# A crystal with a prescribed maximum zone-centre phonon frequency without LO shift from among crystals of space group P-6 that contain nitrogen

The question here is which of 9 crystals of space group P-6 that contain nitrogen has a maximum zone-centre phonon frequency without LO shift of 873.69 cm⁻¹, to within 20.00 cm⁻¹. I calculated the maximum zone-centre phonon frequency without LO shift of the candidates one after another with PET-OMAD-S+D3(BJ), using UPET. The following table lists the mean atomic mass, already known for every candidate.

```
candidate,mean atomic mass (u)
Hf3Ge3N8,62
Ge3Sn3N8,49
Ti3Si3N8,24
Sc2AlB3N6,19
Zr3Si3N8,34
Zr3Ge3N8,43
Hf3Si3N8,52
AlGa2B3N6,24
AlIn2B3N6,31
```

Among crystals of space group P-6 that contain nitrogen, a higher mean atomic mass has in earlier calculations mostly gone together with a lower maximum zone-centre phonon frequency without LO shift, and I relied on this to choose the next candidate.

The first candidate was Hf3Si3N8, for which I obtained a maximum zone-centre phonon frequency without LO shift of 972.76 cm⁻¹. The result lies above the target, which calls for a higher mean atomic mass. I took Hf3Ge3N8, at 62 u, and its calculation gave 879.63 cm⁻¹. With this result inside the tolerance, I identified this crystal as the one sought.